For AlSb (zinc blende), which thickness of a film with (110) faces gives a minimum direct gap of 1.53 eV, to within 0.01 eV? Calculations with r2SCAN, run in VASP, will tell us. The geometries come from an earlier relaxation with PBE. The runs are restricted to 6.6, 11, 15.4 and 19.8 Å, and no other settings can be used.

At 19.8 Å, the first calculation gives 1.56 eV.

At the extreme setting the value is too high. With no setting further out to try, the search has to continue on the opposite side, and 15.4 Å is the next candidate. Its result is 1.53 eV.

This is within the tolerance, so the search stops here.